For K2TaNbO6 (Fm-3m), we seek the pressure giving a mean nearest-neighbour distance of 2.139 Å, with a tolerance of 0.001 Å, from PET-MAD-S 1.6+D3(BJ) calculations carried out in UPET 0.3.1. Calculations are available only at 0, 2.5, 5 and 7.5 GPa.

We begin at 0 GPa, which gives 2.158 Å. The value so far is too high. Since pressure usually brings the atoms closer together, the next run used 2.5 GPa, which gave 2.148 Å. From the last two runs, a linear estimate puts the target at about 4.8 GPa. The closest available setting is 5 GPa, which gives 2.139 Å. With this, the search for 2.139 Å is complete after three runs.